### Picking one crystal from crystals that contain iodine by its linear thermal expansion coefficient at 300 K

Among 14 crystals that contain iodine, one with a linear thermal expansion coefficient at 300 K of 23.7 ×10⁻⁶/K, within 1.0 ×10⁻⁶/K, is sought. Each candidate gets its own PET-OMAD-S calculation in UPET. Shear modulus of each candidate, from earlier calculations:

\begin{tabular}{lr}
\hline
candidate & shear modulus (GPa) \\
\hline
LiI (wurtzite) & 3.6 \\
Na4I3Br (Pm-3m) & 9.5 \\
Rb2IBr (P4/mmm) & 5.9 \\
Rb4IBr3 (Pm-3m) & 6.5 \\
CsRb2I3 (P-3m1) & 7.6 \\
Cu4I3Cl (P-43m) & 16.2 \\
Li2HgI4 (P-42m) & 4.5 \\
CsI (CsCl type) & 8.1 \\
Sr2PI (R-3m) & 18.1 \\
Rb4ICl3 (Pm-3m) & 7.4 \\
Ca6As2PI3 (C2/m) & 19.9 \\
Ca2AsI (R-3m) & 19.5 \\
Cu2HgI4 (P-42m) & 9.2 \\
BaHI (P4/nmm) & 16.0 \\
\hline
\end{tabular}

The choice follows earlier results for crystals that contain iodine: those with a higher shear modulus mostly have a smaller linear thermal expansion coefficient at 300 K. First candidate: Na4I3Br, with a linear thermal expansion coefficient at 300 K of 51.1 ×10⁻⁶/K. That is too high, so the next candidate should have a higher shear modulus: Ca6As2PI3, with 19.9 GPa, which gives 23.4 ×10⁻⁶/K. This is the crystal sought, and the search ends.